The question was which of 11 crystals with the hcp structure would reach a basal-plane Drude plasma energy of 9.667 eV, to within 0.200 eV. To answer it, the basal-plane Drude plasma energy was calculated for one candidate after another with PBEsol, using the unnamed code.

For each candidate, the Fermi velocity was known from earlier calculations. The values were as follows.

| candidate | mean Fermi velocity (×10⁵ m/s) |
|---|---|
| Li | 7.6 |
| Os | 8.0 |
| Na | 10.5 |
| Pt | 3.6 |
| Au | 12.9 |
| Sn | 13.0 |
| Ir | 5.4 |
| K | 7.9 |
| Rh | 4.2 |
| In | 13.3 |
| Ca | 3.3 |

For crystals with the hcp structure, earlier results had shown that a higher Fermi velocity mostly went with a higher basal-plane Drude plasma energy. The next candidate was chosen with this in mind. For the first candidate, Pt, the basal-plane Drude plasma energy was 8.302 eV. The value was too low. The next candidate therefore had a higher Fermi velocity: Ir, with 5.4 ×10⁵ m/s, which gave 8.655 eV. A linear estimate from the last two results placed the target at a Fermi velocity of about 10.6 ×10⁵ m/s. The nearest candidate left was Na (10.5 ×10⁵ m/s), which gave 6.038 eV. Against the rule of thumb, Na took the result further from the target. The Fermi velocity was clearly not the only thing that counted, and the search went on. Because the result was too low, the search turned to a higher Fermi velocity. In, with a Fermi velocity of 13.3 ×10⁵ m/s, gave 9.718 eV. The result was within the tolerance, so this crystal was the one looked for.